We searched among 11 crystals of space group I4/mmm that contain silicon for one with a minimum optical phonon frequency of 163 cm⁻¹, within 7 cm⁻¹, calculating the minimum optical phonon frequency with PBE in CP2K for one candidate at a time. Earlier calculations provide the volume per atom for each candidate, and these values are collected in the following table.

| candidate | volume per atom (Å³) |
|---|---|
| Re2Si | 13.654 |
| ZrSi3 | 16.036 |
| SrIn2Si2 | 25.200 |
| CoIr2Si6 | 14.679 |
| CoPt2Si6 | 15.094 |
| LaRu2Si2 | 18.100 |
| CoPd2Si6 | 15.048 |
| NbSi2 | 14.877 |
| MoSi2 | 13.602 |
| ZrSi2 | 16.504 |
| Ni2Si | 12.531 |

Earlier results for crystals of space group I4/mmm that contain silicon link a larger volume per atom to a lower minimum optical phonon frequency in most cases, and this tendency served as a guide in choosing among them. We began with Ni2Si, for which the calculation yields 214 cm⁻¹. The value exceeds the target, and we therefore selected NbSi2, whose volume per atom of 14.877 Å³ is larger. Its calculation gives 252 cm⁻¹. The result for NbSi2 did not follow the expected trend and moved away from the target, a reminder that the volume per atom is not all that matters. The search went on from there. As the value lies above the target, the search continued with LaRu2Si2, which has a larger volume per atom of 18.100 Å³ and gives 119 cm⁻¹. A straight line through the last two results puts the target at a volume per atom of about 17.034 Å³. Of the candidates left, ZrSi2 comes nearest, with 16.504 Å³. It gives 163 cm⁻¹. Its value matches the target of 163 cm⁻¹ within the tolerance, so this is the crystal that was sought.